For TaSiC2 (P6_3mc), the strain along [1-100] under uniaxial stress is varied until the density is within 0.01 g/cm³ of 7.63 g/cm³. All runs use PBE in VASP. Runs exist for 0, +1.5, +3 and +4.5 % only. Other settings are not covered.

At 0 %, the first calculation yields 7.78 g/cm³.

The current value is too high. Since stretching a crystal usually lowers its density, the next setting is +1.5 %, which gives 7.72 g/cm³.

The value moved toward the target but did not reach it, so +3 % is tried next. It gives 7.65 g/cm³.

The change was in the right direction but short of the target. At +4.5 %, the result is 7.59 g/cm³.

No setting reaches the target. +3 % and +4.5 % are neighbouring settings whose results bracket 7.63 g/cm³, but neither lies within the tolerance. The closest is +3 %, with 7.65 g/cm³. Linear interpolation between the two results reaches 7.63 g/cm³ at about +3.5 %.